Search over biaxial strain in the (0001) plane for a target density in Hg2SeS (P3m1)

At which biaxial strain in the (0001) plane does the density of Hg2SeS (P3m1) come to 8.125 g/cm³, within 0.010 g/cm³? Calculations with PBEsol+D3(BJ) in SIESTA 5.4.2 are used to answer this. Runs are possible at -3.6, -2.4, -1.2 and 0 % only, so the answer has to be one of these settings.

The first run, at -3.6 %, gives 8.218 g/cm³. It is known that stretching a crystal usually lowers its density. With the current value too high, this points to -2.4 %, and the result there is 8.128 g/cm³. This is within the tolerance, and the search ends after two runs.